Among 13 crystals of space group R3, the one with an effective hole mass of 2.47 mₑ, within 0.07 mₑ, was sought by calculating one candidate after another with PBEsol in VASP.

Previous calculations supply the band gap for all candidates, listed in the table that follows.

| candidate | band gap (eV) |
|---|---|
| MgCdGePbO6 | 0.6 |
| TiCd2SnO6 | 2.1 |
| Hg2Ge2N3Cl3 | 0.3 |
| ScAl2GaS6 | 1.4 |
| LuAl2InO6 | 2.9 |
| ScGa2InS6 | 1.2 |
| ZrZn2SiO6 | 3.5 |
| LaAlGa2O6 | 3.0 |
| TiZnSb2S6 | 0.7 |
| Al2S3 | 1.9 |
| Ba3Al3Si2GeH3 | 0.6 |
| LiSn2BiO6 | 2.0 |
| LaLu2AlO6 | 3.8 |

Since earlier results for crystals of space group R3 mostly pair a larger band gap with a larger effective hole mass, candidates were chosen with this in mind.

The search begins with MgCdGePbO6, which gives an effective hole mass of 1.84 mₑ.

Since the result lies below the target, the next candidate has a larger band gap. It is ScAl2GaS6, at 1.4 eV, and it gives 0.92 mₑ.

The result for ScAl2GaS6 moved away from the target, against the rule of thumb, so the band gap is evidently not all that counts. The search goes on. As the result falls short of the target, LaLu2AlO6, with a larger band gap of 3.8 eV, is calculated next and gives 2.52 mₑ.

That matches 2.47 mₑ within the tolerance, so this crystal is the one being looked for.